A target Fermi velocity among crystals that contain chlorine

We searched 12 crystals that contain chlorine for a Fermi velocity of 2.8 ×10⁵ m/s within 0.1 ×10⁵ m/s, calculating one candidate at a time with r2SCAN in VASP 6.6.1. Prior to these runs, each structure was relaxed with PBEsol.

Candidates and their mean atomic mass, known beforehand:

```
candidate  structure  mean atomic mass (u)
Mn2PCl          P3m1                  44.1
NiAgAsCl         R3m                  69.2
Pb2NCl         P-4m2                 116.0
Mn2PCl          R-3m                  44.1
Ni2PCl          P3m1                  46.0
Ni2NCl         P-4m2                  41.7
YZrHCl           R3m                  54.1
NiAgPCl          R3m                  58.2
Cd2SbCl         P3m1                  95.5
Co2NCl          P3m1                  41.8
La2CCl          R-3m                  81.3
Sn2NCl         P-4m2                  71.7
```

Among crystals that contain chlorine, a higher mean atomic mass has mostly gone with a higher Fermi velocity in earlier results. The choice follows this.

1. For Ni2NCl, the first candidate, the result is 1.4 ×10⁵ m/s.
2. Below the target, hence NiAgAsCl next, whose mean atomic mass of 69.2 u is higher. Result: 2.8 ×10⁵ m/s.

This lies close enough to the target of 2.8 ×10⁵ m/s, which makes this crystal the answer.